The band gap of 9 crystals that contain oxygen is computed candidate by candidate at the PBEsol level in VASP 6.6.1 until a value of 4.333 eV within 0.070 eV is obtained.

Below, the candidates are given with the formation energy known from earlier calculations.

```
candidate    structure  formation energy (eV/atom)
ScAl5Ag6O12      P-31m                       −2.09
WO3               Im-3                       −2.14
Ba2Nb2O7          C2/m                       −2.94
MgHg3S2O2         P3m1                       −0.58
K2TaBiO6        P4/mmm                       −1.95
Ba2VInO6         Fm-3m                       −2.56
Na2SnPbO4        P-6m2                       −1.38
Co2NiPbO4         P2/m                       −0.90
Mg2NbAlO6        Fm-3m                       −2.52
```

Earlier results for crystals that contain oxygen show that a higher formation energy mostly goes with a smaller band gap, and this trend is used to guide the choice of candidates.

K2TaBiO6 is calculated first and gives 0.000 eV. The value falls short of the target, so a candidate with a lower formation energy is chosen. For Ba2Nb2O7 (−2.94 eV/atom), 4.343 eV is obtained. This result is within the tolerance, so this crystal was identified as the one sought.